## The biaxial strain in the (001) plane at which Cs2TeCl6 (Fm-3m) reaches a chosen volume per atom

At which biaxial strain in the (001) plane does the volume per atom of Cs2TeCl6 (Fm-3m) come to 31.85 Å³, within 0.07 Å³? This is determined here with PBEsol calculations carried out in CP2K 2026.2. The calculations are possible at the settings -2, -1, 0, +1 and +2 % and at no others.

The first calculation, at -2 %, gives 30.89 Å³. So far the value is too low. Since stretching a crystal usually gives it more volume, the next setting should lie on the side that corrects this, and 0 % was chosen. It gave 31.63 Å³.

The last two runs define a straight line that crosses the target at about +0.6 %. Of the available settings, +1 % is closest, and it yields 31.98 Å³. Between the neighbouring settings 0 % and +1 %, the result passes through the target of 31.85 Å³, but neither setting itself lies within the tolerance. A straight line between their results suggests the target would be reached at about +0.6 %. The closest actual result is that of +1 %, namely 31.98 Å³.